Using the unnamed code and LDA, the electron affinity of 9 films with (010) faces is calculated candidate by candidate until one reaches 1.60 eV within 0.05 eV. Before starting, we collect the band gap of each candidate from earlier calculations in a table.

| candidate | crystal structure | film | band gap (eV) |
|---|---|---|---|
| ZnCd2Te2Se(010) | Imm2 | 4.3 Å | 1.44 |
| Si4Ge3C(010) | Cm | 3.7 Å | 0.72 |
| YSc2In2N5(010) | Imm2 | 6.9 Å | 0.84 |
| SnSiO4(010) | Cmmm | 6.4 Å | 1.79 |
| La2YScO6(010) | Cm | 5.6 Å | 2.59 |
| ZnHg2Te3(010) | Imm2 | 20.0 Å | 0.34 |
| LuTaO4(010) | Pc | 5.0 Å | 3.96 |
| Ga2In3As2P3(010) | Imm2 | 8.1 Å | 0.88 |
| Mg2CdHg2Te3S2(010) | Cm | 4.4 Å | 2.01 |

Since earlier results for films with (010) faces show that a larger band gap mostly comes with a smaller electron affinity, the band gap serves as a guide. For Ga2In3As2P3(010), the first candidate, the result is 4.28 eV. To bring the result down, the search picks a crystal with a larger band gap: La2YScO6(010) (2.59 eV). It gives 1.58 eV. Here we have found the crystal in question, and no further run is needed.